For 13 crystals of space group R3m, the maximum zone-centre phonon frequency without LO shift is computed candidate by candidate with SevenNet-l3i5 in SevenNet 0.13.0 until one reaches 365.3 cm⁻¹ within 20.0 cm⁻¹.

Previously calculated volumes per atom for all candidates are as follows.

```
candidate    volume per atom (Å³)
Ge4Sn5C                    26.654
HgSiSnO                    23.870
Sc2CO                      14.814
Hg5Te4S                    34.940
Cu2PtRh                    13.671
CoIrRu2Si8                 14.485
HfTi4V2N7                   9.640
Al2CO                      11.746
AlBSbAs                    21.151
Ti2VMo2N5                   9.702
NiCu2Ag3Sn2                16.832
Zr2Hf2CN2                  14.097
GaIn4As4P                  27.820
```

Previous results for crystals of space group R3m establish a tendency for the maximum zone-centre phonon frequency without LO shift to be lower where the volume per atom is larger. The search makes use of this. The first candidate, Al2CO, gives a maximum zone-centre phonon frequency without LO shift of 771.9 cm⁻¹. This is above the target, so the next candidate has a larger volume per atom: GaIn4As4P, with a volume per atom of 27.820 Å³. It gives 331.2 cm⁻¹. Linear estimate: volume per atom of about 26.576 Å³. Among the remaining candidates, Ge4Sn5C (26.654 Å³) is nearest and yields 436.3 cm⁻¹. Over three runs, the search yields no match. A volume per atom between 26.654 Å³ and 27.820 Å³ is indicated for the sought crystal by the data obtained and by the search rule. Among the untried candidates, none lies within these bounds. GaIn4As4P gives the closest result, 331.2 cm⁻¹.